I looked for a density of states near the Fermi level of 1.31 states/eV per atom, within 0.02 states/eV per atom, among 11 crystals that contain germanium. Each candidate was calculated in turn, using LDA in CP2K. Before these runs, the structures were relaxed with a different method, rev-vdW-DF2.

For guidance I used the mean atomic mass, which is known for all of them:

<table>
<tr><th>candidate</th><th>structure</th><th>mean atomic mass (u)</th></tr>
<tr><td>VGe2SbTe5</td><td>P3m1</td><td>106.22</td></tr>
<tr><td>GaInGe2Te5</td><td>P3m1</td><td>107.53</td></tr>
<tr><td>Si4GeC3</td><td>P3m1</td><td>27.63</td></tr>
<tr><td>MnGeO2</td><td>C2/m</td><td>39.89</td></tr>
<tr><td>GeSn5C4</td><td>R3m</td><td>71.42</td></tr>
<tr><td>Mo2GeSnTe6</td><td>R3</td><td>114.88</td></tr>
<tr><td>Mg2CdGeSe4</td><td>Cm</td><td>68.69</td></tr>
<tr><td>MgGe2SnTe5</td><td>P3m1</td><td>102.92</td></tr>
<tr><td>ZnGeO2</td><td>P4/nmm</td><td>42.50</td></tr>
<tr><td>Si4Ge3PbC2</td><td>R3m</td><td>56.15</td></tr>
<tr><td>VInGeC</td><td>R3m</td><td>62.60</td></tr>
</table>

The choice follows a trend seen for crystals that contain germanium: where the mean atomic mass is higher, the density of states near the Fermi level is mostly higher too. First up was MnGeO2. The result was 0.23 states/eV per atom. The result was below the target. So I went to a higher mean atomic mass and chose Mo2GeSnTe6 (114.88 u). That gave 1.30 states/eV per atom. That matches 1.31 states/eV per atom within the tolerance. This is the one. It took two runs.